Which of 9 point defects in crystals that contain rhenium has a substitution energy of 1.7 eV, within 0.2 eV? To find out, we run PET-MAD-S 1.6 calculations in UPET, one candidate per run.

Here is the distance to the site's neighbours for every candidate, taken from earlier calculations:

```
candidate,crystal structure,defect,mean distance to neighbours (Å)
ReO3,P6_322,"Ta-doped, +1.5% biaxial strain in the (0001) plane, cell of 24 atoms",1.968
Al6Re,Cmcm,"Ga-doped, cell of 28 atoms",2.816
ReMoTe2S2,Imm2,"Cl-doped, cell of 24 atoms",2.407
ReWO6,Fm-3m,"Nb-doped, cell of 32 atoms",1.945
Re3MoO12,Pmmm,"Nb-doped, cell of 32 atoms",1.950
Be4GaRe,F-43m,"Cd-doped, cell of 24 atoms",2.655
ReMoO6,P4mm,"Ta-doped, cell of 32 atoms",1.974
NbReSi,P-62m,"Al-doped, cell of 27 atoms",2.475
CsGaRe2O6,P4/mmm,"Sb-doped, cell of 30 atoms",2.200
```

Because earlier results for point defects in crystals that contain rhenium show a larger distance to the site's neighbours mostly paired with a higher substitution energy, the distance to the site's neighbours guides which candidate to try.

Our first calculation is for Sb-doped CsGaRe2O6, which comes to 1.3 eV.

Below the target. Next is Cl-doped ReMoTe2S2, whose distance to the site's neighbours is larger at 2.407 Å, giving 0.5 eV.

Here the rule of thumb fails, since Cl-doped ReMoTe2S2 ends up further from the target, so something besides the distance to the site's neighbours plays a part. Because the result lies below the target, the choice falls on a crystal with a larger distance to the site's neighbours, namely Cd-doped Be4GaRe (2.655 Å). The calculated value is 1.8 eV.

So the search is over, since this crystal is the one being looked for.